Task: among 12 crystals that contain barium, find one whose maximum zone-centre phonon frequency without LO shift is 806.15 cm⁻¹, within 20.00 cm⁻¹. The maximum zone-centre phonon frequency without LO shift comes from r2SCAN calculations in the unnamed code, done one at a time. Previous calculations provide the volume per atom for all candidates:

| candidate | volume per atom (Å³) |
|---|---|
| BaPbO3 (R3m) | 15.81 |
| BaTi2PbO6 (Pmm2) | 12.78 |
| BaNbO3 (cubic perovskite) | 13.79 |
| BaCaTi2O6 (Pmm2) | 12.28 |
| BaTiO3 (R3m) | 13.02 |
| Ba2ScRuO6 (Fm-3m) | 13.49 |
| BaTiO3 (Amm2) | 13.02 |
| Ba2NbGaO6 (P4/mmm) | 13.28 |
| BaSrTi2O6 (Pmm2) | 12.47 |
| BaTiO3 (P4mm) | 12.98 |
| BaPtSi3 (I4mm) | 19.72 |
| BaGe5 (P6/mmm) | 22.93 |

The search relies on a trend seen in earlier results for crystals that contain barium. Those with a larger volume per atom mostly have a lower maximum zone-centre phonon frequency without LO shift.

The first calculation, for BaTiO3 (R3m), gives 542.93 cm⁻¹.

The value lies below the target, so the next candidate needs a smaller volume per atom. BaCaTi2O6, with 12.28 Å³, gives 801.70 cm⁻¹.

This crystal meets the target, which ends the search after two runs.